Finding the shear strain between [110] and [001] that gives Mn2CoAu (P4/mmm) a target mean nearest-neighbour distance

We ask at which shear strain between [110] and [001] the mean nearest-neighbour distance of Mn2CoAu (P4/mmm) reaches 2.493 Å, within 0.003 Å. We answer this with PBEsol calculations in GPAW 26.7.0. Calculations are available only at 0, +1.8, +3.6 and +5.4 %.

We start at 0 %. This gives 2.557 Å.
At the edge of the available range, the first setting gives a value above the target. The search is thus restricted to one side. Setting +1.8 % is tried next and yields 2.535 Å.
A linear estimate from the last two runs points to about +5.2 %. We run the closest available setting, +5.4 %. This yields 2.492 Å.
This is within the tolerance, so no further run is needed.